# Adjusting pressure to reach a specified change in volume per atom in TiCo2IrSi4 (Pm)

For TiCo2IrSi4 (Pm), the pressure is varied until the change in volume per atom comes to -2.974 %, within 0.400 %. The calculations use PBEsol in VASP 6.6.1. Runs are possible at 4, 8, 12 and 16 GPa only.

A first calculation at 8 GPa yields -3.708 %. Too low. To find the direction, a second run follows at 4 GPa, giving -1.958 %. The target, -2.974 %, lies between the results for 4 GPa and 8 GPa, which are adjacent settings. Both miss the tolerance. Closest: 8 GPa (-3.708 %). A straight line between the two points gives about 6.3 GPa.